Exercise: the thickness of a film with (0001) faces that gives TaSi2 (P6_422) a chosen density of states near the Fermi level

Find the thickness of a film with (0001) faces at which TaSi2 (P6_422) has a density of states near the Fermi level of 0.85 states/eV per atom, within 0.01 states/eV per atom. The runs use PBEsol in GPAW. The available settings are limited to 6.6, 8.7, 10.9 and 13.1 Å.

Start at 10.9 Å: the result is 0.71 states/eV per atom. One run below the target fixes no direction, so a second is made at 13.1 Å, giving 0.64 states/eV per atom.

Moving this way made things worse. A run at 8.7 Å, on the other side, gives 0.76 states/eV per atom. Still short of the target in the right direction, we move further to 6.6 Å. It yields 0.85 states/eV per atom. Close enough to 0.85 states/eV per atom, within the tolerance. Done.